# Choosing a crystal with a set band gap from a group of crystals that contain indium

The question was which of 9 crystals that contain indium would reach a band gap of 1.780 eV, to within 0.060 eV. To answer it, the band gap was calculated for one candidate after another with PBE, using GPAW. The following table gives the mean nearest-neighbour distance of the candidates, which had been calculated earlier.

```
candidate   structure  mean nearest-neighbour distance (Å)
AlIn2SbP2        P3m1                                2.532
Al5InAs3P3         P1                                2.423
AlGaIn2N4          Pm                                1.997
InTe2           P-3m1                                3.023
ScAlInN3           Cm                                1.988
Ga3InSb4         Amm2                                2.710
Al5InAs3P3         Cm                                2.424
In4As3P          Pmm2                                2.628
AlIn2AsP2       I-4m2                                2.511
```

For crystals that contain indium, earlier results had shown that a larger mean nearest-neighbour distance mostly went with a smaller band gap. The next candidate was chosen with this in mind. The search began with AlIn2SbP2. Its band gap came out as 0.000 eV. This was too low, so a crystal with a smaller mean nearest-neighbour distance was chosen next: ScAlInN3, whose mean nearest-neighbour distance was 1.988 Å. It gave 1.772 eV. The result was within the tolerance, so this crystal was the one looked for.